## Target elastic constant C11: candidates from crystals that contain magnesium

This search goes through 12 crystals that contain magnesium one at a time, calculating the elastic constant C11 with PBE in VASP 6.6.1, until one reaches 172.0 GPa within 7.0 GPa.

Earlier calculations give the following values of formation energy for the candidates.

```
candidate   structure  formation energy (eV/atom)
MgCd2Ag       Heusler                       −0.07
MgZnCd2S4         I-4                       −0.87
Mg2SiSnN4         I-4                       −0.73
MgZnSe2          P3m1                       −0.97
Mg2Cd2TeS3       P3m1                       −0.93
MgScGaO4          R3m                       −2.69
Mg2ZnS3          P3m1                       −1.20
Mg7Ta           Fm-3m                        0.17
MgCdTe2          P3m1                       −0.66
MgZnCdSe3        P3m1                       −0.84
Li2MgC2O6         R-3                       −1.98
SrMg2N2         P-3m1                       −0.71
```

Earlier results for crystals that contain magnesium show that those with a higher formation energy mostly have a lower elastic constant C11, which guides the choice here.

1. First up is MgZnSe2, which gives 77.8 GPa.
2. The value falls short, so we pick Li2MgC2O6, with a lower formation energy of −1.98 eV/atom. Result: 168.4 GPa.

This crystal is the one sought, and the search ends.